# The shear modulus across crystals that contain indium: a search for a set value

Among 12 crystals that contain indium, one with a shear modulus of 36.3 GPa to within 1.0 GPa is sought. Candidates are calculated one after another, using RPBE in SIESTA. Values of mean nearest-neighbour distance for the candidates, as obtained in earlier calculations, are collected below.

| candidate | mean nearest-neighbour distance (Å) |
|---|---|
| In2AsP (P-4m2) | 2.65 |
| Sc3InN4 (P4/mmm) | 2.26 |
| In4AsN3 (P-43m) | 2.32 |
| Sr3In (Fm-3m) | 3.79 |
| In4AsP3 (P-43m) | 2.63 |
| Li3GaIn (R3m) | 2.80 |
| In2O3 (R-3c) | 2.19 |
| In4Sb3As (P-43m) | 2.82 |
| GaInBiAs (Pmm2) | 2.71 |
| GaInSbAs (Pmm2) | 2.67 |
| In3AsP2 (Imm2) | 2.63 |
| InAs (Pa-3) | 2.69 |

Within crystals that contain indium, earlier results associate a larger mean nearest-neighbour distance mostly with a lower shear modulus, which guides the choice. Starting with In2AsP, the calculated shear modulus is 26.8 GPa. With the value too low, the next choice is In4AsP3, whose mean nearest-neighbour distance of 2.63 Å is smaller. The calculation gives 29.2 GPa. As the result lies below the target, Sc3InN4 is chosen next for its smaller mean nearest-neighbour distance of 2.26 Å. It yields 120.9 GPa. As the result lies above the target, In4AsN3 is chosen next for its larger mean nearest-neighbour distance of 2.32 Å. It yields 35.9 GPa. The result agrees with the target of 36.3 GPa within the tolerance, and this crystal is therefore the one that was sought.